Biaxial strain in the (001) plane required for a target volume per atom in InTe (I4/mcm)

To find the biaxial strain in the (001) plane giving InTe (I4/mcm) a volume per atom of 30.50 Å³ (tolerance 0.06 Å³), a series of LDA calculations was run in SIESTA. Calculations are available only at the following settings: 0, +1, +2 and +3 %.

Run 1 at +3 % gives 30.96 Å³. Given that the present value is too high and that stretching a crystal usually gives it more volume, the appropriate next setting is +1 %. It gives 30.13 Å³.

A straight line through the last two runs reaches the target at about +1.9 %. The nearest available setting is +2 %, which gives 30.53 Å³. The deviation from the target is within the tolerance, which ends the search.